Screening crystals of three elements for a given band gap

We search 10 crystals of three elements for a band gap of 5.28 eV, within 0.20 eV, calculating one candidate after another with PBE+D3(BJ) as implemented in VASP. The geometries were taken from an earlier relaxation carried out with LDA.

We already know the mean atomic mass of each candidate, collected in the table below.

| candidate | mean atomic mass (u) |
|---|---|
| GaSiGe2 (P2) | 61 |
| GaCuSe2 (I-42d) | 73 |
| Cs5SeCl3 (P-62m) | 94 |
| In2SbAs (R3m) | 107 |
| Cu2AgSn (P2_1/m) | 88 |
| GaAlAs2 (P-4m2) | 62 |
| Si2N2O (Cmc2_1) | 20 |
| MgZn3O4 (C2/m) | 36 |
| MgSiO3 (R-3) | 20 |
| CdSnTe2 (R-3m) | 122 |

For crystals of three elements, a higher mean atomic mass has mostly gone along with a smaller band gap in earlier results. That trend guides which candidate to try.

1. We begin with Cs5SeCl3, whose band gap comes out as 0.95 eV.
2. That is too low, so we turn to a crystal with a lower mean atomic mass: MgZn3O4, whose mean atomic mass is 36 u. It gives 1.76 eV.
3. Since the result is below the target, the next candidate should have a lower mean atomic mass. We pick Si2N2O (20 u), which gives 5.15 eV.

This crystal fits the target of 5.28 eV, which ends the search.